At which biaxial strain in the (001) plane does the density of ZrSiO4 (I-4m2) come to 4.382 g/cm³, within 0.007 g/cm³? We answer this with SevenNet-l3i5 calculations in SevenNet. Calculations are available only at -3.6, -2.4, -1.2 and 0 %.

We begin at 0 %, which gives 4.280 g/cm³. The value so far is too low. Since stretching a crystal usually lowers its density, the next run used −1.2 %, which gave 4.330 g/cm³. Drawing a straight line through the last two results gives about −2.4 % for the target. At −2.4 %, the nearest setting available, the result is 4.378 g/cm³. This result lies within the tolerance, which ends the search after three runs.